Looking through films that contain zirconium for a wanted minimum direct gap

The task is to pick out, from 10 films that contain zirconium, a crystal whose minimum direct gap is 2.641 eV within 0.090 eV. Candidates are run one after another with r2SCAN in the unnamed code. Table of mean nearest-neighbour distances for the candidates, taken from earlier calculations:

| candidate | crystal structure | film | mean nearest-neighbour distance (Å) |
|---|---|---|---|
| ZrO2(001) | Pnma | 19.4 Å | 2.00 |
| ZrCoBi(110) | half-Heusler | 8.8 Å | 2.53 |
| ZrTi3O8(100) | Cmmm | 9.7 Å | 1.90 |
| ZrGeTe4(110) | Cmc2_1 | 7.7 Å | 2.72 |
| Zr5Ti5S2O18(100) | – | 10 Å, S at the surface | 1.96 |
| Zr2SO3(010) | – | 10 Å, S at the surface | 2.18 |
| ZrSO(100) | P4/nmm | 10.7 Å | 2.31 |
| Sr2ZrSnO6(100) | P4/mbm | 8.7 Å | 2.11 |
| Zr5Ti5Se2O18(100) | – | 10 Å, Se at the surface | 1.97 |
| Zr2SeO3(010) | – | 10 Å, Se at the surface | 2.21 |

For films that contain zirconium, a larger mean nearest-neighbour distance has mostly gone with a smaller minimum direct gap in earlier results. This guides the choice here.

For Zr2SeO3(010), taken first, the calculated minimum direct gap is 2.313 eV. That is below the target. Moved to a smaller mean nearest-neighbour distance with Sr2ZrSnO6(100), at 2.11 Å. Result: 2.922 eV. From a linear estimate the target should lie at a mean nearest-neighbour distance of about 2.16 Å. The nearest candidate still untried is Zr2SO3(010), at 2.18 Å, which gives 2.578 eV. Match found: this is the crystal that was looked for. Search closed.